**The ionisation energy of Si (diamond) as a function of the thickness of a hydrogen-capped film with (110) faces**

To determine the thickness of a hydrogen-capped film with (110) faces at which Si (diamond) attains an ionisation energy of 4.676 eV, within 0.020 eV, a series of PBEsol calculations was carried out in GPAW. Calculations are available only at 3.8, 5.8, 7.7 and 9.6 Å, so the search is confined to these settings.

The search begins at 5.8 Å, where the value is 4.831 eV. This is too high, and a single run does not show in which direction to move, so a second calculation is made at 9.6 Å. It gives 4.672 eV. This is close enough to the target of 4.676 eV, and the search ended after two runs.